Solution: choosing one of the crystals of space group I-4m2 that contain tellurium by its elastic constant C12

I want to find, among 12 crystals of space group I-4m2 that contain tellurium, one with an elastic constant C12 of 21.42 GPa within 0.80 GPa. Each candidate is calculated separately with PET-OMAD-S in UPET.

Here is the mean nearest-neighbour distance of each candidate as known from earlier calculations.

```
candidate    mean nearest-neighbour distance (Å)
Zn2HgTe2Se                                 2.589
Mg2ZnTe3                                   2.716
Mg2HgTe2Se                                 2.698
Mg2Zn2CdTe5                                2.704
CdHg2Te3                                   2.818
Cd5TeSe4                                   2.657
KLiCdTe2                                   3.019
Cd3Te2S                                    2.682
Sc2SnTe4                                   2.881
KLiHgTe2                                   3.028
ZnHg2Te3                                   2.733
BeCd2Te2S                                  2.502
```

In earlier results for crystals of space group I-4m2 that contain tellurium, the elastic constant C12 is mostly lower when the mean nearest-neighbour distance is larger. This tells me which candidate to try.

1. I begin with KLiHgTe2 and get an elastic constant C12 of 7.58 GPa.
2. Too low. I move to a smaller mean nearest-neighbour distance and choose Mg2ZnTe3 (2.716 Å), which gives 21.06 GPa.

This crystal meets the requirement, and the search ends.